At what pressure does the volume per atom of Hf2S (P6_3/mmc) come to 19.43 Å³? A result within 0.07 Å³ is accepted, and each run is made with PBE in VASP. It is assumed that runs are possible at 0, 4, 8 and 12 GPa and at no other settings.

At 12 GPa, the calculation yields 18.01 Å³. The next setting is fixed by the observation that pressure lowers the volume per atom. As the present value is too low, the run is made at 8 GPa. It gives 18.44 Å³. If the last two points are joined by a straight line, the target is met at roughly -1.2 GPa. At 0 GPa, the nearest setting that can be used, the result is 19.46 Å³. The required value, 19.43 Å³, is reproduced within the tolerance, and the search is concluded.